Searching crystals that contain bromine for a wanted density

Which crystal should we pick? The candidates are 15 crystals that contain bromine. The goal is a density of 3.2 g/cm³, within 0.1 g/cm³. We compute the density of each candidate separately, with PBE+D3 in VASP 6.6.1.

Below is the known mean atomic mass of each candidate.

```
candidate     structure  mean atomic mass (u)
NaBiBr2F2          P4mm                 71.63
Cs2Sn2Br3Cl3       P4mm                 84.93
Cs2Sn2Br3Cl3       Pmmm                 84.93
Na3BrO            Pm-3m                 32.97
Cd3Br2Cl2F2        Fmmm                 67.33
K2SeBr6           Fm-3m                 70.73
SnH5CBr3N2         Amm2                 33.62
Cs2Sn2Br3Cl3      P-4m2                 84.93
Rb2Pb2H5Br       P4/mmm                 67.03
Rb2Sn2H5Br       P4/mmm                 49.33
NaBr          rock salt                 51.45
CdBr2              R-3m                 90.74
SrPbAsBr           Pmm2                112.41
K2BrCl           P4/mmm                 48.39
Cd3Br4F2         I4/mmm                 77.20
```

We can use a trend seen in crystals that contain bromine. Those with a higher mean atomic mass mostly have a higher density. Candidate one is Rb2Pb2H5Br, with a result of 4.6 g/cm³. Above the target, so the next candidate should have a lower mean atomic mass. Na3BrO, at 32.97 u, gives 2.9 g/cm³. From a straight line through the last two results, we expect the target near a mean atomic mass of 38.98 u. Among those left, SnH5CBr3N2 is nearest, with 33.62 u. There we get 3.1 g/cm³. This crystal is the one we were looking for.